Sought here is the biaxial strain in the (0001) plane at which Ti3NiCu2S8 (R-3m) attains a density of 3.90 g/cm³, within 0.01 g/cm³, as calculated with PBE in VASP 6.6.1. Runs are restricted to -1.6, -0.8, 0, +0.8 and +1.6 %, and no intermediate settings can be computed.

Starting at 0 %, the calculation yields 3.94 g/cm³. It is known that stretching a crystal usually lowers its density. As the current value is too high, the next setting is +0.8 %, and it gives 3.90 g/cm³. The target of 3.90 g/cm³ is met within the tolerance, and no further runs are needed.